## Screening of crystals that contain lithium for a wanted formation energy

Which of 11 crystals that contain lithium has a formation energy of -0.41 eV/atom, within 0.10 eV/atom, is determined with MACE-MPA-0 in MACE, the formation energy being calculated for one candidate at a time.

For each candidate, the mean nearest-neighbour distance from earlier calculations is shown in the table.

```
candidate      structure  mean nearest-neighbour distance (Å)
Li2NbAgO4          P-6m2                               2.0248
LiYHf2O6          P4/mmm                               2.1926
LiScHf2O6           Pmm2                               2.0101
LiS             P6_3/mmc                               2.3733
LiAgO                R3m                               2.1253
CaLi6Cl8           Fm-3m                               2.6350
LiMgGa2             P2/m                               2.8307
NaSr6LiIr2O12        R32                               2.1794
Li4Mn4As3P          Amm2                               2.4681
LiZn3B            P6/mmm                               2.3163
LiGa2Ru          Heusler                               2.6084
```

It is known from earlier results for crystals that contain lithium that the formation energy is mostly higher when the mean nearest-neighbour distance is larger. The search is directed accordingly. The search starts with Li4Mn4As3P, giving -0.54 eV/atom. This is too low, so a crystal with a larger mean nearest-neighbour distance is taken next: LiGa2Ru, with 2.6084 Å. It gives -0.35 eV/atom. The target is met by this crystal, so no further candidates are examined.